Calculations with SevenNet-0, performed in SevenNet 0.13.0, were used to establish at which pressure the lattice parameter c of Hf3Nb3Al2C4 (P3m1) came to 19.50 Å within a tolerance of 0.01 Å. Runs were possible only at the following settings: 0, 2, 4, 6 and 8 GPa.

At 0 GPa, the initial calculation yielded 19.56 Å.

The current value was too high, and because pressure usually shortens the lattice parameters, the search turned to the side this implied. At 2 GPa the result was 19.50 Å. The value was within the tolerance, so the search concluded after two runs.